**Data on AlSiCN (P3m1): share of Al replaced by In and the resulting band gap**

This section records a search for the share of Al replaced by In that brings the band gap of AlSiCN (P3m1) to 4.1 eV, with a tolerance of 0.1 eV. All runs use HSE06 in VASP 6.6.1. Calculations are available only at the following settings: 0, 33.3, 66.7 and 100 %.

The first run, at 100 %, gives 2.7 eV. The first run was made at a setting at one end of the range, and its value was too low, so only settings on one side remain. The next run therefore uses 66.7 %, which gives 3.4 eV. A linear estimate based on the last two runs gives about 33 %. Taking the nearest available setting, 33.3 %, the result is 4.1 eV. The result agrees with the target of 4.1 eV within the tolerance, so the search stops here.